# Finding the pressure at which KScTi2O6 (I-42m) reaches a target volume per atom

Exercise: at which pressure does the volume per atom of KScTi2O6 (I-42m) reach 10.59 Å³, within 0.03 Å³? Calculations with PBEsol in VASP 6.6.1 answer this. The search is restricted to 0, 3, 6 and 12 GPa, since no other settings can be run.

Run 1, at 12 GPa, gives 10.30 Å³.

With the value too low and given that pressure lowers the volume per atom, the search moves to 3 GPa. Result: 10.73 Å³.

The last two runs, joined by a straight line, meet the target at about 5.9 GPa. At 6 GPa, the nearest setting, the result is 10.58 Å³.

This matches 10.59 Å³ within the tolerance, which ends the search.

The complete sequence of runs is given in the table that follows.

```
pressure (GPa)  volume per atom (Å³)
12                             10.30
3                              10.73
6                              10.58
```